So here's the problem: for MgCd3S4 (Amm2), what strain along [001] under uniaxial stress gives a volume per atom of 25.078 Å³, to within 0.010 Å³? We'll work it out with PBE calculations in VASP 6.6.1. Runs exist for -4.5, -3, -1.5 and 0 %. Those are the only settings we can pick from.

So first we try 0 %. That gives 25.302 Å³.

The value so far is too high. We know that stretching a crystal usually gives it more volume, so the next setting should lie on the side that corrects this. That points to −1.5 %, which gives 25.232 Å³.

A linear estimate from the last two points puts the target near −4.8 %. So we go to −4.5 %, the closest available setting, and get 25.079 Å³.

That meets the target of 25.078 Å³ within the tolerance. The search took three runs in total.